Which of 10 crystals of space group Cmmm has a formation energy of -0.33 eV/atom, within 0.08 eV/atom? Candidates are calculated one at a time with PBEsol using GPAW. Previously calculated values of the mean nearest-neighbour distance are shown below. Each row is one candidate.

```
candidate  mean nearest-neighbour distance (Å)
SiGeO4                                  1.8155
Li2Ta                                   2.6861
Zr3NbC4                                 2.2810
ZrHfSe4                                 2.6160
FeCuCl4                                 2.3553
W2MoO9                                  1.8976
TaSbSe4                                 2.5865
GeTeO4                                  1.9622
NbWSe4                                  2.5006
TaAlO4                                  1.9468
```

Among crystals of space group Cmmm, a larger mean nearest-neighbour distance usually goes with a higher formation energy. The search uses this to pick the next candidate. For Li2Ta, the first candidate, the formation energy is 0.45 eV/atom. The value exceeds the target. The search moves to a smaller mean nearest-neighbour distance. NbWSe4 has 2.5006 Å and gives -0.39 eV/atom. This matches the target of -0.33 eV/atom within the tolerance. The search ends with this crystal.